At what biaxial strain in the (100) plane does the volume per atom of Si10GeSn (Cm) come to 21.22 Å³, within 0.04 Å³? This is answered by calculations with MACE-MPA-0, carried out in MACE. The data set contains runs for -3, -2, -1 and 0 %, and for no other settings.

Starting at 0 %, the calculation gives 21.85 Å³.

The value so far is too high. Since stretching a crystal usually gives it more volume, the next run uses -2 %, which gives 21.24 Å³. That lies close enough to the target of 21.22 Å³, so no further runs are needed.